**Finding the biaxial strain in the (001) plane that gives Al2GaInP4 (Cm) a target band gap**

The question addressed here is what biaxial strain in the (001) plane gives Al2GaInP4 (Cm) a band gap of 1.033 eV, to within 0.030 eV. Each step is a calculation with LDA, carried out in CP2K. The calculations use structures previously relaxed with a different method, PBEsol. The available settings are limited to -4.5, -3, -1.5 and 0 %.

At 0 %, the starting point, the result is 1.380 eV. The first run used a setting at one end of the available range, and its value was too high. Only settings on one side therefore remain, and the next is -3 %, which gives 1.018 eV. This is within the tolerance of the target, so the search ends here.